**Finding the share of In replaced by Ga that gives AlIn3P4 (I-42m) a chosen volume per atom**

This section looks for the share of In replaced by Ga that gives AlIn3P4 (I-42m) a volume per atom of 23.905 Å³, allowing a tolerance of 0.200 Å³. The calculations were carried out with PBEsol in VASP. Because the available runs cover just 0, 16.7, 66.7, 83.3 and 100 %, the question can only be answered to the resolution of these settings.

The search began with a run at 100 %, giving 20.182 Å³. The first run used the setting at one end of the available range, and the value it gave was too low. This meant that only the settings on one side of it were left to try, so the next run used 66.7 %, which gave 21.383 Å³. Since the last step did not go far enough, the next run was at 0 %, further on. The result is 24.010 Å³. This lies close enough to the target of 23.905 Å³, and the search was therefore stopped after three runs.